### Searching crystals that contain scandium for a given minimum direct gap

Among 15 crystals that contain scandium, I look for one with a minimum direct gap of 2.516 eV, allowing 0.100 eV either way. Each candidate is calculated separately with PBE in GPAW.

Earlier calculations give the formation energy of each candidate, listed in the table below.

\begin{tabular}{lrr}
\hline
candidate & structure & formation energy (eV/atom) \\
\hline
Sc2GaInS6 & Cm & -1.2024 \\
YSc3In2N6 & Cm & -1.0895 \\
ScNbO4 & P-4m2 & -2.9498 \\
ScAlN2 & R-3m & -1.4671 \\
ScAlBi2 & R3m & -0.0514 \\
ScTaSn2O6 & Pmm2 & -2.2856 \\
La2ScAl3O9 & Cmmm & -3.0865 \\
LuScTa2Se8 & Cm & -0.9238 \\
YScO3 & R-3c & -3.4590 \\
ScInS3 & Cm & -1.1833 \\
YScAl2O6 & P-3m1 & -3.2084 \\
Y3Sc2AlN6 & P3m1 & -1.5714 \\
LuScBi2O6 & P3m1 & -2.1875 \\
SrScCuS3 & Cmcm & -1.6303 \\
Sc3InN4 & P4/mmm & -1.3204 \\
\hline
\end{tabular}

For crystals that contain scandium, earlier results suggest that the minimum direct gap is mostly smaller where the formation energy is higher. I let this guide the search.

My first calculation is for Sc2GaInS6, and it gives 1.730 eV.

That is too low, so I turn to a crystal with a lower formation energy: SrScCuS3, whose formation energy is −1.6303 eV/atom. It gives 1.126 eV.

I expected SrScCuS3 to come closer, but its result moved away from the target. The formation energy is clearly not all that counts, so I continue. To bring the value up, I go to a crystal with a lower formation energy: ScNbO4 (−2.9498 eV/atom). It gives 2.155 eV.

A straight line through the last two results puts the target at a formation energy of about −3.4127 eV/atom. Of the crystals left, YScO3 comes nearest, with −3.4590 eV/atom, and it gives 3.794 eV.

A linear estimate based on the last two results points to a formation energy of about −3.0620 eV/atom. With −3.0865 eV/atom, La2ScAl3O9 is the closest candidate left. It gives 2.419 eV.

That matches the target of 2.516 eV, and I stop after five runs.